Choosing from crystals of space group P3m1 that contain phosphorus by elastic constant C13

Which of 15 crystals of space group P3m1 that contain phosphorus has an elastic constant C13 of 48.35 GPa, within 1.00 GPa? I calculated the elastic constant C13 for one candidate at a time, using MACE-MPA-0 in MACE.

For each candidate, the mean nearest-neighbour distance is known from previous calculations:

| candidate | mean nearest-neighbour distance (Å) |
|---|---|
| Ga2BP3 | 2.18 |
| GaIn2AsP2 | 2.50 |
| Ga3As2P | 2.43 |
| InB5Sb4P2 | 2.18 |
| Al6As3P2N | 2.30 |
| In3SbP2 | 2.62 |
| LaAlAsP | 2.55 |
| AlGa2P3 | 2.38 |
| AlIn5PN5 | 2.15 |
| Al6Sb2As3P | 2.64 |
| InB2As2P | 2.11 |
| AlBPN | 1.78 |
| AlTlAsP | 2.47 |
| Ga2InAsP2 | 2.45 |
| Al8Bi3Sb3P2 | 2.61 |

Earlier results for crystals of space group P3m1 that contain phosphorus show that those with a larger mean nearest-neighbour distance mostly have a lower elastic constant C13. I used this to choose the candidates.

I started with InB2As2P. Its elastic constant C13 comes out as 74.10 GPa. The result is above the target, so I took GaIn2AsP2, with a larger mean nearest-neighbour distance of 2.50 Å. It gives 37.82 GPa. A straight line through the last two results puts the target at a mean nearest-neighbour distance of about 2.39 Å. Of those left, AlGa2P3 comes nearest (2.38 Å), and it gives 47.72 GPa. That meets the target of 48.35 GPa, and the search stops after three runs.